Which of 12 crystals of space group C2/m has a density of 8.2 g/cm³, within 0.3 g/cm³? The density is calculated with PBE in VASP for one candidate at a time. Known mean atomic mass for all candidates:

| candidate | mean atomic mass (u) |
|---|---|
| NbW2S4 | 84.12 |
| Be3Al2 | 16.20 |
| Ta3S4 | 95.87 |
| Nb2C3 | 44.37 |
| InAg2 | 110.19 |
| Si5Ge2 | 40.81 |
| ZrO2 | 41.07 |
| CdSb2O4 | 59.99 |
| LiMg2Sn2 | 58.59 |
| Ti36H | 46.60 |
| Os | 190.23 |
| BeH2 | 3.68 |

Guide for the choice: in earlier results on crystals of space group C2/m, those with a higher mean atomic mass mostly had a higher density. Candidate 1, BeH2: density 0.8 g/cm³. That is too low. Next comes a crystal with a higher mean atomic mass: LiMg2Sn2, at 58.59 u. It gives 3.9 g/cm³. The value is too low. Ta3S4, with a higher mean atomic mass of 95.87 u, comes next and gives 9.1 g/cm³. A straight line through the last two results puts the target at a mean atomic mass of about 89.42 u. Nearest among those left: NbW2S4 (84.12 u), giving 8.4 g/cm³. With a target of 8.2 g/cm³, this crystal meets the criterion, and no further crystals are needed.